At which biaxial strain in the (0001) plane does the effective hole mass of MoS2 (R3m) reach 0.74 mₑ, within 0.01 mₑ? This was determined with PBE calculations in Quantum ESPRESSO. Structural relaxation had been carried out separately with PBE+D3(BJ), prior to the calculations reported here. Runs are restricted to -1, -0.5, 0, +0.5 and +1 %.

At +1 %, the initial value is 0.63 mₑ. The first run was made at one end of the available range, and its result was too low. Only settings on one side of it therefore remain, and the next run uses 0 %, which gives 0.68 mₑ. Joining the last two runs by a straight line gives an estimate of about -1.20 %, and the closest setting that can be used, -1 %, gives 0.74 mₑ. That is close enough to 0.74 mₑ, and the search concludes after three runs.